A substitution energy of 0.660 eV, with a tolerance of 0.100 eV, is to be found among 9 point defects in crystals that contain hydrogen. Each candidate is calculated separately with r2SCAN in GPAW. The following table lists the previously calculated distance to the site's neighbours of each candidate.

```
candidate  crystal structure                      defect  mean distance to neighbours (Å)
NaH                rock salt  Sn-doped, cell of 32 atoms                           2.5603
NbH2                fluorite   C-doped, cell of 24 atoms                           1.9863
KH                 rock salt  Na-doped, cell of 32 atoms                           2.6414
RbLi2H3                P-3m1  Mg-doped, cell of 24 atoms                           2.0686
KHF2                  I4/mcm  Rb-doped, cell of 32 atoms                           2.8313
BaH2                    Pnma   Y-doped, cell of 24 atoms                           2.3626
CaMg3H8                 Immm  Au-doped, cell of 24 atoms                           1.9189
TiH2                fluorite   W-doped, cell of 48 atoms                           1.8733
CsRbH2                P4/mmm   K-doped, cell of 32 atoms                           3.1283
```

Previous results on point defects in crystals that contain hydrogen were used as a guide. For these, a larger distance to the site's neighbours has mostly been accompanied by a lower substitution energy.

1. Starting with C-doped NbH2, a value of 1.645 eV is found.
2. The value is too high. A candidate with a larger distance to the site's neighbours, Y-doped BaH2 at 2.3626 Å, was calculated next and yields 0.693 eV.

This crystal is thus the one that was sought, found after two runs.